## Locating a prescribed density within crystals of space group I4/mmm

Target: a density of 14.773 g/cm³, within 0.300 g/cm³. Candidates: 9 crystals of space group I4/mmm. Method: PET-OMat-S in UPET 0.3.1, one candidate per run.

The candidates and their known mean atomic masses:

| candidate | mean atomic mass (u) |
|---|---|
| Mn4Pt5 | 132.79 |
| Zr2Hf3N5 | 78.80 |
| LaNi2P2 | 63.65 |
| ZrRu2Si2 | 69.91 |
| MgCu2 | 50.47 |
| NbAl2 | 48.96 |
| CaNi2Ge2 | 60.54 |
| Ba8Sb4H2O | 106.91 |
| RhRu4 | 101.44 |

For crystals of space group I4/mmm, earlier results link a higher mean atomic mass to a higher density in most cases. Candidates are chosen with this in mind.

The first candidate is LaNi2P2. Its density comes out as 6.790 g/cm³.

Below target, so the next candidate is Mn4Pt5, with a higher mean atomic mass of 132.79 u. It gives 14.606 g/cm³.

This matches 14.773 g/cm³ within the tolerance. The search ends here.